We search for the shear strain between [100] and [001] that brings the mean nearest-neighbour distance of Al3Ga3AsP5 (P1) to 2.375 Å ± 0.001 Å. All runs use PET-OMat-S in UPET 0.3.1. Only the settings 0, +1.5, +3 and +4.5 % can be used.

The search begins at 0 %, which gives 2.389 Å.

The search started at an end of the range. That result is too high. The remaining settings all lie on one side. We run +3 % next and obtain 2.381 Å.

Drawing a straight line through the last two results gives about +5.2 %. At +4.5 %, the nearest setting, the result is 2.375 Å.

That is close enough to 2.375 Å. No further runs are needed.